### The band gap across crystals of two elements: a search for a set value

The task is to find which of 8 crystals of two elements has a band gap of 3.2 eV, within 0.1 eV. The band gap is calculated for one candidate at a time with PBEsol+D3 in SIESTA. Structural relaxation preceded the calculations and was carried out with PBE.

The candidates and their known mean atomic mass are listed below.

| candidate | mean atomic mass (u) |
|---|---|
| AlN (zinc blende) | 20.49 |
| InN (wurtzite) | 64.41 |
| GaN (P6_3/mmc) | 41.87 |
| Zn3P2 (P4_2/nmc) | 51.62 |
| GeO2 (P3_121) | 34.88 |
| AlSb (zinc blende) | 74.37 |
| InP (zinc blende) | 72.90 |
| GaSb (zinc blende) | 95.74 |

Among crystals of two elements, a higher mean atomic mass has in earlier results mostly gone with a smaller band gap, and the choice is made accordingly.

1. For the first candidate, GaSb, the band gap comes out as 0.0 eV.
2. This is below the target, so a crystal with a lower mean atomic mass is taken next: GeO2, with a mean atomic mass of 34.88 u. It gives 3.2 eV.

The result agrees with the target of 3.2 eV within the tolerance, and this crystal is therefore the one that was sought.